**Identifying a crystal with a specified formation energy among crystals of space group P4/mmm**

We looked for a formation energy of -1.8515 eV/atom, within 0.0800 eV/atom, among 12 crystals of space group P4/mmm. One candidate at a time was calculated with PBEsol in GPAW 26.7.0. Earlier calculations provide the mean nearest-neighbour distance for every candidate. These values are given in the following table.

| candidate | mean nearest-neighbour distance (Å) |
|---|---|
| SnPbTeSe | 3.094 |
| TaFeGe2O6 | 2.019 |
| ZrHfAsC | 2.526 |
| Fe2PtOs | 2.597 |
| MnPt | 2.684 |
| MnFe3Co2 | 2.422 |
| Al2SnPbO6 | 2.003 |
| InAg2Sb | 3.059 |
| TaTeF2 | 2.186 |
| CsTlGe2Cl6 | 2.783 |
| Sc2AlGaN4 | 2.136 |
| ZrTi2Pb3O9 | 2.128 |

The search is guided by a trend seen in earlier results for crystals of space group P4/mmm. In these, a larger mean nearest-neighbour distance is mostly accompanied by a higher formation energy. The first candidate was TaFeGe2O6, with a formation energy of -1.5219 eV/atom. To lower the result, the next candidate needed a smaller mean nearest-neighbour distance. Al2SnPbO6, with 2.003 Å, gave -1.9047 eV/atom. It is therefore the crystal that was looked for. The search required two runs.